Goal: find the biaxial strain in the plane normal to [111] at which the shortest interatomic distance of KTaO3 (cubic perovskite) reaches 1.981 Å, within 0.001 Å. Calculations with PBEsol in the unnamed plane-wave code are used to answer this. Of all possible settings, only -2.5, -1.5, -1, -0.5 and 0 % can be used in a run.

Starting point 0 % yields 1.993 Å. With the value too high and the fact that stretching a crystal usually moves its atoms apart, -1 % is the next setting to run. It yields 1.985 Å.

From the last two runs, a linear estimate gives roughly -1.50 %. The closest setting that can be run is -1.5 %, and it yields 1.981 Å. That is within tolerance, so the search stops here.